**A band gap to order: choosing from crystals of space group Fm-3m that contain fluorine**

The task: find among 10 crystals of space group Fm-3m that contain fluorine one whose band gap is 1.698 eV, within 0.300 eV. I worked through the candidates one at a time with PBEsol in VASP. The geometries were relaxed beforehand, using PBE. For every candidate, the mean atomic mass is already known:

| candidate | mean atomic mass (u) |
|---|---|
| BaWF6 | 54.39 |
| Cs2ScInF6 | 53.96 |
| Tl3IrF6 | 91.93 |
| K2SiF6 | 24.47 |
| HfZnF6 | 44.73 |
| Tl3RuF6 | 82.82 |
| Tl3BiF6 | 93.61 |
| Rb2CaMgF6 | 34.93 |
| ScTl3F6 | 77.21 |
| KTlF3 | 60.09 |

For crystals of space group Fm-3m that contain fluorine, earlier results show a clear tendency: a higher mean atomic mass mostly comes with a smaller band gap. I let this guide the choice.

I began with Tl3IrF6 and got 1.155 eV.

The result is below the target, so I picked Tl3RuF6, whose mean atomic mass is lower at 82.82 u. It gives 0.000 eV.

With Tl3RuF6, the value went the wrong way despite the rule of thumb. Clearly the mean atomic mass is not the whole story, and the search continues. Falling short of the target, I turned to a crystal with a lower mean atomic mass, KTlF3 at 60.09 u. It gives 1.728 eV.

This crystal fits the target of 1.698 eV, and I stopped there after three runs.